Strain along [001] under uniaxial stress as a control on the transverse strain of MoSi2 (I4/mmm)

Which strain along [001] under uniaxial stress gives MoSi2 (I4/mmm) a transverse strain of 0.43 %, within 0.04 %? We answer this with PBE calculations in VASP. We restrict the search to -2.4, -1.2, +1.2 and +2.4 %, since these are the only settings at which a run is possible.

We begin at −1.2 %, which gives 0.22 %. The value so far is too low. Since a crystal that is stretched in one direction usually shrinks across it, we move to −2.4 %, which gives 0.44 %. With this value inside the tolerance, the search is complete after two runs.